# Adjusting strain along the line at right angles to a shortest lattice vector under uniaxial stress to obtain a given band gap for MgCdCl4 (single layer)

Calculations with HSE06, run in VASP 6.6.1, are used to locate the strain along the line at right angles to a shortest lattice vector under uniaxial stress at which the band gap of MgCdCl4 (single layer) comes to 5.763 eV, with a tolerance of 0.008 eV. For the structures themselves, a prior relaxation with PBEsol was used. Calculations are available at 0, +1, +2 and +4 % and at no other settings.

The first run, at 0 %, gives 5.825 eV.

The first run was placed at one end of the range of settings, and its result came out too high. Only settings on one side are left to try, so the search moves to +2 %, which gives 5.745 eV.

The target lies between the results at 0 % and +2 %, so the next run is at +1 %, between the two. It gives 5.786 eV.

No available setting meets the target of 5.763 eV within the tolerance. It lies between the results for +1 % and +2 %, which are neighbours, and the nearer one is +2 %, giving 5.745 eV. Joining the two results by a straight line gives about +1.6 %.